Finding the strain along [001] under uniaxial stress that gives AlGaIn4N6 (Cm) a chosen minimum direct gap

We want the minimum direct gap of AlGaIn4N6 (Cm) to come to 0.376 eV, within 0.008 eV, and ask which strain along [001] under uniaxial stress achieves this. The answer comes from PBEsol calculations in Quantum ESPRESSO. Only the settings -2, -1, 0, +1 and +2 % are open to calculation, and no values in between can be tried.

We begin at 0 % and obtain 0.398 eV. The value is too high, but from one run we cannot tell the direction. So we try -2 %, which gives 0.464 eV. Drawing a straight line through the last two results, we expect the target at roughly +0.7 %. We run at +1 %, the closest available setting, and obtain 0.360 eV. No available setting meets the tolerance. The neighbours 0 % and +1 % bracket 0.376 eV, yet both miss it by too much. The best we can offer is +1 %, which gives 0.360 eV. Interpolating linearly between them puts the target at roughly +0.6 %.